**Searching crystals of space group R-3m for a crystal with a given minimum direct gap**

Among 8 crystals of space group R-3m, the search looks for one with a minimum direct gap of 2.3 eV, within 0.1 eV. Each candidate is calculated separately with BLYP in SIESTA. These calculations start from structures relaxed with another method, PBEsol.

For all candidates, the mean atomic mass is known beforehand:

| candidate | mean atomic mass (u) |
|---|---|
| ScAlN2 | 25.0 |
| ZnPb6Se7 | 133.0 |
| B6O | 11.6 |
| CdPb6Se7 | 136.3 |
| ZrTiO4 | 33.8 |
| MgPb6Se7 | 130.0 |
| Al4C3 | 20.6 |
| TiSnO4 | 38.4 |

Among crystals of space group R-3m, a higher mean atomic mass mostly goes with a smaller minimum direct gap, according to earlier results. This guides the choice of candidates.

First calculated is ZnPb6Se7. Its minimum direct gap comes out as 0.4 eV. The result is too low, so the next candidate has a lower mean atomic mass: Al4C3, with 20.6 u. It gives 2.3 eV. This crystal is the one that was looked for, and the search ends after two runs.